# Pressure needed for a given lattice parameter a in NiCu3Ag2Sn2 (R3m)

Runs with PBE in the unnamed code are used to find the pressure at which NiCu3Ag2Sn2 (R3m) reaches a lattice parameter a of 4.414 Å. A deviation of up to 0.003 Å is accepted. The runs are limited to 0, 1.5, 3 and 4.5 GPa.

A run at 0 GPa comes first. It gives 4.467 Å. The value so far is too high. We know that pressure usually shortens the lattice parameters. This points to 3 GPa as the next setting. It gives 4.432 Å. A straight line through the two latest points suggests 4.5 GPa. Running at 4.5 GPa, as close as the settings allow, gives 4.416 Å. This is close enough to the target of 4.414 Å. The search is complete.